Which of 11 crystals of three elements has a mean nearest-neighbour distance of 2.343 Å, within 0.030 Å? The mean nearest-neighbour distance is calculated for one candidate at a time with PBE in VASP.

Each candidate is listed below with its mean atomic mass, which is already known.

<table>
<tr><th>candidate</th><th>mean atomic mass (u)</th></tr>
<tr><td>Mg3PbF8 (Pm-3m)</td><td>36</td></tr>
<tr><td>Nb3MoSi8 (P2/m)</td><td>50</td></tr>
<tr><td>Si2Ge5Sn (Cm)</td><td>67</td></tr>
<tr><td>Sc4InN5 (Immm)</td><td>36</td></tr>
<tr><td>CoPdSi2 (P4/mmm)</td><td>55</td></tr>
<tr><td>TiMo2C3 (P-6m2)</td><td>46</td></tr>
<tr><td>Al2AsP (Cm)</td><td>40</td></tr>
<tr><td>KDyS2 (R-3m)</td><td>66</td></tr>
<tr><td>Cs3Br2F (P-6m2)</td><td>96</td></tr>
<tr><td>Zn2SeS (P2_1/m)</td><td>60</td></tr>
<tr><td>LuY3O6 (Cm)</td><td>54</td></tr>
</table>

Within crystals of three elements, the mean nearest-neighbour distance is mostly larger where the mean atomic mass is higher. Earlier results show this trend. It guides which candidate comes next.

TiMo2C3 is calculated first. It gives 2.179 Å.

The result is below the target. The next candidate should have a higher mean atomic mass. LuY3O6, at 54 u, gives 2.249 Å.

Linear estimate from the last two results: mean atomic mass of about 65 u. Nearest remaining candidate: KDyS2, at 66 u. Result: 2.885 Å.

A straight line through the last two results puts the target at a mean atomic mass of about 56 u. Of the candidates left, CoPdSi2 comes nearest, with 55 u. It gives 2.481 Å.

Search closed without a match after four runs. The results so far and the search rule put the wanted mean atomic mass between 54 u and 55 u. No untried candidate has a mean atomic mass in that interval. The closest result was that of LuY3O6, at 2.249 Å.